For LaZn2 (Imma), we search for the biaxial strain in the (010) plane that brings the in-plane stress to -0.6 GPa. A result within 0.1 GPa counts as a match. The method is PBEsol, and the program is VASP. Only the following settings are possible for the runs: -1.5, -0.75, +0.75 and +1.5 %.

We begin with a run at -1.5 %. It gives -1.2 GPa. It is known that more stretching needs more tensile stress. The current value is too low, so the next setting was -0.75 %. This run gave -0.6 GPa. This is within the tolerance, and the search is finished.